The task is to find the share of Ga replaced by Al at which the lattice parameter a of Ga2In2Se3S (P3m1) reaches 3.826 Å, within 0.001 Å. Calculations with PBE+D3(BJ) in the unnamed plane-wave code answer this. Calculations are available only at 0, 25, 50, 75 and 100 %.

The search starts at 50 %. The result is 3.832 Å. The value so far is above the target. The direction of change is not yet known. A second run at 100 % gives 3.821 Å. A linear estimate gives about 77 %. The run is made at 75 %, as close as the settings allow. The result is 3.826 Å. The result matches the target of 3.826 Å within the tolerance. No further run is needed.